Among 11 crystals of space group R3m that contain phosphorus, which one reaches an estimated Vickers hardness of 4.7 GPa, within 0.1 GPa? Candidates are calculated one by one with PBEsol in VASP 6.6.1. Based on earlier calculations, the candidates have the following volume per atom:

| candidate | volume per atom (Å³) |
|---|---|
| In7Sb2As4P | 29.607 |
| Al3GaAs3P | 22.227 |
| GaInSbP | 26.894 |
| Al4SbP3 | 22.506 |
| AlGa3P3N | 17.552 |
| Al4P3N | 17.774 |
| AlGa4AsP4 | 20.655 |
| InBSbP | 21.542 |
| AlBP2 | 15.835 |
| InBP2 | 17.864 |
| Al3GaInP5 | 21.326 |

Among crystals of space group R3m that contain phosphorus, a larger volume per atom mostly goes with a lower estimated Vickers hardness, at least in earlier results. That is a useful guide here.

First up is AlBP2, which gives 10.8 GPa. Since the result is above the target, I picked In7Sb2As4P, with a larger volume per atom of 29.607 Å³, and got 3.5 GPa. Based on a straight line through the previous two results, a volume per atom of about 27.343 Å³ should do it. That makes GaInSbP (26.894 Å³) the best choice left, and it gives 4.7 GPa. It falls within the tolerance, so the crystal has been found.